HSE06+D3 calculations in VASP are used to find the pressure that gives H4CSN2 (Pnma) an effective electron mass of 1.158 mₑ. A result within 0.010 mₑ counts as a match. Runs are available only at 0, 2, 4, 6 and 8 GPa.

The first run, at 0 GPa, gives 1.329 mₑ. The first run sat at the edge of the available settings. It came out too high. Settings on only one side are left to try. The run with 2 GPa gives 1.309 mₑ. The direction was right, the distance too short. A run at 4 GPa gives 1.227 mₑ. The next setting comes from a straight line through the last two runs, which gives about 5.7 GPa. The nearest available choice is 6 GPa. The run there gives 1.154 mₑ. The result meets the target within the tolerance. No further runs are needed.